For B2PN (P-6m2), the question is which pressure gives a maximum zone-centre phonon frequency without LO shift of 1360.5 cm⁻¹, within 0.8 cm⁻¹. Calculations with PBE+D3(BJ), run in GPAW, are used to answer it. Calculations are available only at the following settings: 0, 1, 2 and 3 GPa.

Run one is made at 0 GPa. It gives 1349.6 cm⁻¹. Run one used an extreme setting and fell short of the target. With only one direction left to try, 2 GPa came next and gave 1360.7 cm⁻¹. This meets the target within the tolerance, and the search stops after two runs. Between the calculated points, an interpolation places exactly 1360.5 cm⁻¹ at roughly 1.96 GPa.